Here I looked for the shear strain between [100] and [001] that gives KLaRu2O6 (P4/mmm) a mean nearest-neighbour distance of 2.135 Å, allowing a deviation of 0.001 Å. All runs used MACE-MPA-0 in MACE. Keep in mind that we can only run the calculations at 0, +2.25, +4.5 and +6.75 %, so the answer has to be one of those settings.

I started at 0 %, which gives 2.141 Å. Starting at an extreme setting has a useful consequence here: the value was too high, so every remaining candidate lies on the same side. The next run used +4.5 % and returned 2.135 Å. This is close enough to the target of 2.135 Å, and the search ends after two runs.